Our aim is a density of 6.465 g/cm³ for ScInN2 (R-3m), within 0.010 g/cm³, by choosing the strain along [0001] under uniaxial stress. We find the right setting through PBE calculations done with VASP. Only the following settings can be computed: -3, -1.5, 0, +1.5 and +3 %.

The first run, at +3 %, gives 6.227 g/cm³. We know that stretching a crystal usually lowers its density. With the current value too low, this points to 0 % as the next setting, and the run there gives 6.348 g/cm³. Fitting a straight line to the last two points, we expect the target at roughly -2.9 %. The closest available choice, -3 %, yields 6.462 g/cm³. This is within the tolerance, so the search ends here.